## Strain along [010] under uniaxial stress needed for a given volume per atom in Ti3GeO8 (Pm)

At which strain along [010] under uniaxial stress does Ti3GeO8 (Pm) reach a volume per atom of 15.84 Å³, within 0.03 Å³? Runs with PBEsol in VASP answer this. Only -2, -1, 0, +1 and +2 % are open for calculation.

The first calculation, at 0 %, returns 15.97 Å³. As stretching a crystal usually gives it more volume, a value that is too high calls for a step toward -1 %. That run gives 15.84 Å³. Close enough to the target of 15.84 Å³. Search finished.